Our goal is a crystal with a volume per atom of 26.25 Å³, allowing 0.80 Å³ either way. There are 16 crystals of space group C2 to choose from, and each calculation, done with SevenNet-l3i5 in SevenNet, covers one of them.

The table below gives the mean atomic mass of each candidate, which is known beforehand.

```
candidate     mean atomic mass (u)
AlGa3Ag4Te8                  105.5
AlInN2O8                      24.8
Si2GeO6                       25.0
TiNbSi3Ge                     49.6
TiVSi3Ge                      42.6
LaYNb2O8                      45.1
TiTaSi3Ge                     64.3
TiGe2O6                       32.1
MgZnHg2Se4                   100.8
GeC3O8                        19.7
Cd2Si2SbAs3                   78.4
NiSi                          43.4
AlGaAg2As2I2                  89.5
HfSi3O8                       32.6
Ta3Si5Ge                      84.0
In2CdTe2Se2                  107.9
```

To choose the next candidate, we use a trend from earlier results for crystals of space group C2: where the mean atomic mass is higher, the volume per atom is mostly larger too.

As a first try we take NiSi. The calculated volume per atom is 11.30 Å³.

Since the result is too low, MgZnHg2Se4 comes next. Its mean atomic mass of 100.8 u is higher. The calculation gives 28.04 Å³.

Drawing a straight line through the last two points, we expect the target near a mean atomic mass of 94.7 u. The closest candidate left is AlGaAg2As2I2, at 89.5 u. Its result is 29.51 Å³.

The value for AlGaAg2As2I2 went the wrong way. This shows that the mean atomic mass is only a rough guide. Since the result exceeds the target, the next candidate has a lower mean atomic mass. This is Cd2Si2SbAs3 (78.4 u), which gives 26.33 Å³.

The result is close enough, so the search can stop here with this crystal.